The aim is to find the pressure at which the density of TiVMoN3 (Imm2) reaches 7.04 g/cm³, to within 0.01 g/cm³. This is determined from calculations with MACE-MPA-0 in MACE 0.3.16. Runs can be carried out at 0, 3, 6 and 9 GPa, and nowhere in between.

At 0 GPa, the first calculation gives 6.96 g/cm³.

At this stage the result is too low. It is known that pressure raises the density, so the search moved to 3 GPa, which gave 7.04 g/cm³. This meets the target within the tolerance, so the search is complete after two runs.